**Target band gap for ZnHgSnS4 (I-4): search over strain along [110] under uniaxial stress**

At which strain along [110] under uniaxial stress does the band gap of ZnHgSnS4 (I-4) come to 2.104 eV, within 0.010 eV? Calculations with HSE06@PBE in GPAW 26.7.0 are used to answer this. Prior to these calculations, the structures were relaxed with PBEsol. Runs can be performed at -4.5, -3, -1.5 and 0 %, and at no other setting.

At 0 %, the first run yields 2.248 eV. The first run used the extreme setting at one end of the available range, and its value was already too high. Only settings on one side of it could therefore bring the value down, and the next run used -3 %, which gave 2.109 eV. This lies within the tolerance of the target value, and the search ends here.